Searching among crystals that contain tin for a target maximum zone-centre phonon frequency without LO shift

Among 12 crystals that contain tin, we look for a maximum zone-centre phonon frequency without LO shift of 196.08 cm⁻¹, allowing a tolerance of 20.00 cm⁻¹. The maximum zone-centre phonon frequency without LO shift is computed with PET-OMat-S in UPET, one candidate at a time. Values of the mean nearest-neighbour distance are already available for all candidates from earlier calculations and are summarized in the following table.

\begin{tabular}{lrr}
\hline
candidate & structure & mean nearest-neighbour distance (Å) \\
\hline
Zr3Sn3N8 & R-3m & 2.1291 \\
Si3Sn3C2 & P3m1 & 2.1933 \\
In3CuAu2Sn6 & P-3m1 & 2.8657 \\
V3Co3Si2GeSn & Pm & 2.3499 \\
Mg2SnSe2S & I4mm & 2.6617 \\
NiCuAgSn & Pmm2 & 2.6759 \\
Si8GeSn3 & Cm & 2.4412 \\
Cd3SnO4 & P3m1 & 2.2152 \\
SiSn & zinc blende & 2.6292 \\
Cs2SnPbI6 & P4/m & 3.3479 \\
HfSn3S8 & R-3m & 2.5845 \\
PdPtSn2 & P-3m1 & 2.7655 \\
\hline
\end{tabular}

Earlier results for crystals that contain tin show a tendency for the maximum zone-centre phonon frequency without LO shift to be lower when the mean nearest-neighbour distance is larger. This is used to guide the selection. For HfSn3S8, the first candidate, the maximum zone-centre phonon frequency without LO shift comes out as 316.95 cm⁻¹. Since the result is too high, the next candidate should have a larger mean nearest-neighbour distance. We choose PdPtSn2, with 2.7655 Å, and obtain 195.06 cm⁻¹. The search thus ends with this crystal, which meets the target within the tolerance.